### Finding the biaxial strain in the (0001) plane at which Ni2BiAs (P-6m2) has a given volume per atom

Find the biaxial strain in the (0001) plane for which the volume per atom of Ni2BiAs (P-6m2) equals 16.522 Å³, within 0.020 Å³. The calculations use PET-MAD-S 1.6 and run in UPET 0.3.1. Calculations are available only at -1.5, -0.75, 0, +0.75 and +1.5 %.

First, a run at 0 %. This gives 16.683 Å³.

We have a value that is too high. It is known that stretching a crystal usually gives it more volume. This points to −0.75 % as the next setting. That run gives 16.592 Å³.

Fit a straight line to the last two points. The target falls at about −1.33 %. So the next run is at −1.5 %. It gives 16.532 Å³.

The result lies within the tolerance. We are done after three runs.